## Al2Pt (antifluorite): finding the right biaxial strain in the (001) plane for a target minimum optical phonon frequency

Task: tune the biaxial strain in the (001) plane until Al2Pt (antifluorite) has a minimum optical phonon frequency of 234.04 cm⁻¹, within 0.70 cm⁻¹. All runs are PBEsol in VASP 6.6.1. The available settings are limited to -1, 0, +1 and +2 %, and the answer must be sought among these.

First run at 0 %: 239.08 cm⁻¹. Too high so far. To see which direction helps, a second run at +2 %: 228.00 cm⁻¹. Drawing a straight line through the last two points puts the target near +0.9 %. So next is +1 %: 233.86 cm⁻¹. This falls within the tolerance of the target, and the search ends after three runs.